### Controlling the volume per atom of Lu8Te (P-62m) with the share of Lu replaced by Sc: a worked exercise

The volume per atom of Lu8Te (P-62m) depends on the share of Lu replaced by Sc. We look for the share of Lu replaced by Sc at which it equals 24.906 Å³, within 0.200 Å³. All runs use r2SCAN in VASP. The calculations are limited to the settings 0, 37.5, 62.5, 87.5 and 100 %.

We begin at 37.5 %. The result is 27.147 Å³. The result is above the target. To learn which way the value moves, we run at 0 %. This gives 28.569 Å³. From the last two points, a straight line predicts the target at roughly 97 %. We choose 100 %, which is closest. The result is 24.549 Å³. We draw a straight line through the last two results. It meets the target near 91 %. We run at 87.5 %, the closest setting, and get 24.961 Å³. The result agrees with the target 24.906 Å³ within the tolerance. We stop after four runs.

Here are all the runs in a single table. The rows follow the sequence of the work.

| share replaced (%) | volume per atom (Å³) |
|---|---|
| 37.5 | 27.147 |
| 0 | 28.569 |
| 100 | 24.549 |
| 87.5 | 24.961 |